The aim is to find the biaxial strain in the (0001) plane at which In2O3 (R-3c) has a band gap of 0.96 eV (within 0.02 eV), using PBE calculations carried out with CP2K. The geometries used here come from an earlier relaxation with PBEsol. Only the settings -1.5, 0, +1.5 and +3 % were accessible in the calculations.

The first run, at +3 %, gives 0.78 eV. At the outermost setting the value already fell short of the target, which leaves settings on one side only. Of these, +1.5 % is run next, with a result of 0.97 eV. With this value inside the tolerance, the search is complete.